## Matching a prescribed volume per atom within a set of crystals that contain vanadium

Among 13 crystals that contain vanadium, the aim is to find one with a volume per atom of 22.0 Å³, within 0.4 Å³, calculating one candidate at a time with PBE in VASP. Already known for all candidates, the mean atomic mass is collected in the table below.

```
candidate   structure  mean atomic mass (u)
V2FeNiSb8        P2/m                  99.2
TaNb2VSi4        Pmm2                  66.3
Nb4V2Si5         Ibam                  55.8
Lu2V3Cu9P7         Pm                  61.5
HfV3Si4            Pm                  55.5
TiVB             Pnma                  36.5
V6AuSi           Pm-3                  66.3
HfVH4            R-3m                  38.9
V4Ni4Si5B2     I4/mmm                  40.0
Tb4V2C          Fd-3m                 107.1
ZrVSi2         Pmc2_1                  49.6
V3Al9Ge      P6_3/mmc                  36.0
YVO4         I4_1/amd                  34.0
```

Earlier results for crystals that contain vanadium show that those with a higher mean atomic mass mostly have a larger volume per atom. This guides the choice among the candidates.

Starting with HfVH4, the calculation gives 7.7 Å³.

To bring the value up, the next candidate is Tb4V2C, whose mean atomic mass is higher at 107.1 u. The result is 22.7 Å³.

Linear estimation from the last two results gives a mean atomic mass of about 103.9 u. Of the remaining crystals, V2FeNiSb8, at 99.2 u, lies nearest, and it yields 22.2 Å³.

Since the result is close enough to the target of 22.0 Å³, this is the crystal sought, found after three runs.